Among 12 films that contain oxygen, I looked for one with an ionisation energy of 5.9 eV to within 0.2 eV. The calculations were done with PBEsol in VASP 6.6.1, one candidate at a time.

Here is the mean nearest-neighbour distance of each candidate, as known from earlier calculations:

```
candidate       crystal structure    film  mean nearest-neighbour distance (Å)
ScTaO4(010)                   P-1  15.3 Å                               1.9719
GeTe2O6(010)               P2_1/c  13.7 Å                               1.8918
LiInSi2O6(001)               C2/c   7.6 Å                               1.6934
SrHf2PbO6(100)              I-42m   5.7 Å                               2.0520
LaLuO3(001)                  Pnma   8.7 Å                               2.1919
RbO(010)                     Immm  11.9 Å                               2.1225
Mg3ZnO4(11-20)               R-3m   4.5 Å                               2.0363
ZrHfO4(100)                  P2_1  15.1 Å                               2.0586
ZnO(110)              zinc blende   8.0 Å                               1.9199
GeO2(110)                  rutile  12.5 Å                               1.8489
Mg2SnO4(010)                 Pbam  14.7 Å                               1.9939
V2Zn2O7(110)                 C2/m   5.0 Å                               1.7673
```

Among films that contain oxygen, a larger mean nearest-neighbour distance has mostly gone with a lower ionisation energy in earlier results. That helped decide which candidate to try. Starting with LaLuO3(001), the result was 5.2 eV. That is too low, so the next candidate has a smaller mean nearest-neighbour distance: RbO(010), with 2.1225 Å. It gave 2.5 eV. With RbO(010), the result went the wrong way, which shows that the mean nearest-neighbour distance doesn't decide everything. I continued the search. Since the result is below the target, I moved to a smaller mean nearest-neighbour distance and took GeO2(110) (1.8489 Å), which gave 7.9 eV. Drawing a straight line through the last two results, the target should lie near a mean nearest-neighbour distance of 1.9502 Å. The closest remaining candidate is ScTaO4(010) (1.9719 Å), which gave 3.7 eV. A linear estimate from the last two results points to a mean nearest-neighbour distance of about 1.9075 Å. I took ZnO(110), the nearest of those left with 1.9199 Å, and got 6.0 eV. Since that is close enough to 5.9 eV, this crystal is the one the search was meant to find, and the search ends after five runs.